Among 9 crystals of space group Pmmm, which one reaches a maximum zone-centre phonon frequency without LO shift of 761.1 cm⁻¹, within 30.0 cm⁻¹? We calculate the maximum zone-centre phonon frequency without LO shift with PBE in the unnamed code, candidate by candidate. The mean nearest-neighbour distance of every candidate is known from earlier calculations. Here they are.

```
candidate	mean nearest-neighbour distance (Å)
Al3CoRu2	2.5432
KAgPdBr4	2.7017
Cd3Ni3Au2	2.7509
Zn2NiPd	2.5762
HfTi2TaSi4	2.6258
ZrHfGe2O8	1.9885
ZrHfSi2O8	1.9101
HfSiGe2O8	1.8943
HfPdWSi	2.7395
```

Among crystals of space group Pmmm, a larger mean nearest-neighbour distance mostly goes with a lower maximum zone-centre phonon frequency without LO shift. Earlier results show this. It guides which candidate to try next.

The search begins with Zn2NiPd, which gives 220.4 cm⁻¹. The last result is too low. So the next candidate has a smaller mean nearest-neighbour distance: ZrHfSi2O8, at 1.9101 Å. It gives 904.4 cm⁻¹. Drawing a straight line through the last two results gives about 2.0496 Å for the mean nearest-neighbour distance. Of those left, ZrHfGe2O8 (1.9885 Å) is nearest: 839.4 cm⁻¹. The result is too high. Al3CoRu2 has a larger mean nearest-neighbour distance, namely 2.5432 Å. It comes out at 376.3 cm⁻¹. The search ends here without a match. From the results so far and the rule that guided the search, the wanted crystal should have a mean nearest-neighbour distance between 1.9885 Å and 2.5432 Å. None of the untried candidates has a mean nearest-neighbour distance in that range. The closest result was that of ZrHfGe2O8, at 839.4 cm⁻¹.